**Screening crystals that contain tantalum for a target effective electron mass**

The question was which of these 12 crystals that contain tantalum has an effective electron mass of 0.68 mₑ, give or take 0.05 mₑ. I ran the candidates one by one with LDA in the unnamed code. The table lists the band gap of every candidate. These values come from earlier calculations.

```
candidate   structure  band gap (eV)
LuTaO4             Pc          3.583
NaTaNbCuO6         R3          0.868
Li2TaNbO6          C2          3.696
RbLiTaNbO6        R3m          2.390
KNaTaNbO6          R3          2.268
TaSn2BiO6        I4/m          1.039
TaPb2BiO6        I4/m          1.183
CsRb2TaO8       I-42m          3.407
KLiTaNbO6          R3          2.837
Li2TaSbO6        C2/m          3.371
TaNbO5         Pmc2_1          2.743
LuTa2InO8          P2          3.649
```

Earlier results help here. For crystals that contain tantalum, those with a larger band gap mostly show a larger effective electron mass. So the band gap guides the search. I started with TaSn2BiO6, which gave 0.36 mₑ. That is too low, so I picked a crystal with a larger band gap: TaPb2BiO6, at 1.183 eV. It gave 0.38 mₑ. The value was too low, so the next candidate needed a larger band gap. KNaTaNbO6 has 2.268 eV. Its result was 0.55 mₑ. The last two results, on a straight line, call for a band gap near 3.098 eV. Among the remaining crystals, KLiTaNbO6 is closest with 2.837 eV. Its result was 1.27 mₑ. A straight line through the two latest results hits the target at a band gap of about 2.371 eV. The best match left is RbLiTaNbO6, at 2.390 eV, and it gave 0.68 mₑ. This one fits, so I stopped here.